Candidates with a given transverse speed of sound from crystals of space group R-3m that contain oxygen

For 14 crystals of space group R-3m that contain oxygen, the question is which one has a transverse speed of sound of 3.691 km/s, give or take 0.070 km/s. The transverse speed of sound of each candidate is calculated in turn with PET-OMat-S in UPET. Already available for all candidates is the mean atomic mass, given in this table.

```json
[
  {"candidate": "LaGe2BiO6", "mean atomic mass (u)": 59},
  {"candidate": "CuScO2", "mean atomic mass (u)": 35},
  {"candidate": "Li3Fe3PtO8", "mean atomic mass (u)": 34},
  {"candidate": "Li3PdRu3O8", "mean atomic mass (u)": 37},
  {"candidate": "AuAsO2", "mean atomic mass (u)": 76},
  {"candidate": "NiO", "mean atomic mass (u)": 37},
  {"candidate": "AlInAu2O4", "mean atomic mass (u)": 75},
  {"candidate": "AlFeAu2O4", "mean atomic mass (u)": 68},
  {"candidate": "Li4Cr3NiO8", "mean atomic mass (u)": 23},
  {"candidate": "Li2Cr3SO8", "mean atomic mass (u)": 24},
  {"candidate": "Mg2ZnCdO4", "mean atomic mass (u)": 36},
  {"candidate": "AlCuO2", "mean atomic mass (u)": 31},
  {"candidate": "YbMnO2", "mean atomic mass (u)": 65},
  {"candidate": "Sr3Mn2O8", "mean atomic mass (u)": 39}
]
```

Earlier results for crystals of space group R-3m that contain oxygen show that those with a higher mean atomic mass mostly have a lower transverse speed of sound. This guides the choice of candidates. For Sr3Mn2O8, the first candidate, the result is 2.678 km/s. That is too low, so a crystal with a lower mean atomic mass comes next: Li4Cr3NiO8, with 23 u. It gives 3.682 km/s. The search ends here, since this crystal meets the target of 3.691 km/s.